This section searches for the pressure at which SiGe2SnO8 (Imm2) has a band gap of 4.133 eV, within 0.030 eV. The runs use HSE06@PBE in GPAW 26.7.0. All structures were first relaxed with r2SCAN, and these relaxed structures were used here. The data set covers 0, 4, 8 and 12 GPa and no intermediate settings.

A first calculation at 4 GPa yields 3.933 eV. One run cannot show the direction, and this one came out too low. The next run, at 8 GPa, gives 4.123 eV. Since this lies within the tolerance of the target, no further runs are needed.